You vary the biaxial strain in the (001) plane for HfGe2 (Cmcm) until its strain normal to the plane comes to 0.8 % within 0.1 %. The calculations run in GPAW 26.7.0 with PBEsol. Only the settings -1, -0.5, +0.5 and +1 % are available for runs.

The search begins at +1 %, which gives −0.7 %. So far the result is too low. We know that a crystal that is stretched in a plane usually gets thinner across it. This tells us which side to search, and the next run uses +0.5 %, which gives −0.4 %. Drawing a straight line through the last two results puts the target near −1.50 %. The run at −1 %, the nearest setting, gives 0.8 %. This lies within the tolerance, so the search stops.